### Candidates from crystals that contain bismuth with a required elastic constant C33

Which of 11 crystals that contain bismuth has an elastic constant C33 of 230 GPa, within 6 GPa? To find out, we calculate the elastic constant C33 of one candidate after another with r2SCAN in VASP.

For each candidate, the mean nearest-neighbour distance is already known from previous calculations. The values are:

| candidate | mean nearest-neighbour distance (Å) |
|---|---|
| Mg3Bi2 (P-3m1) | 2.952 |
| Al4Bi2SbAs (P-42m) | 2.595 |
| GaBiTeO6 (P312) | 1.986 |
| LuBi2ClO4 (P4/mmm) | 2.383 |
| AgBiO2 (R-3m) | 2.141 |
| Mg2CdBi2 (P-3m1) | 2.981 |
| KMgBiH6 (P3m1) | 1.914 |
| Al2InBiAs2 (P3m1) | 2.568 |
| GaBiSeO6 (P312) | 1.892 |
| GaBiSO6 (P312) | 1.791 |
| Al3BiSbAs (P3m1) | 2.586 |

Since earlier results for crystals that contain bismuth show that a larger mean nearest-neighbour distance mostly goes with a lower elastic constant C33, the mean nearest-neighbour distance serves as a guide in this search.

The first candidate is Mg2CdBi2, and its elastic constant C33 comes out as 68 GPa.

The result lies below the target. We therefore move to a smaller mean nearest-neighbour distance and calculate GaBiTeO6 (1.986 Å), which yields 188 GPa.

Since the value is too low, the next candidate is GaBiSO6, with a smaller mean nearest-neighbour distance of 1.791 Å. Its result is 233 GPa.

This crystal is the one sought, and the search ends with three runs in total.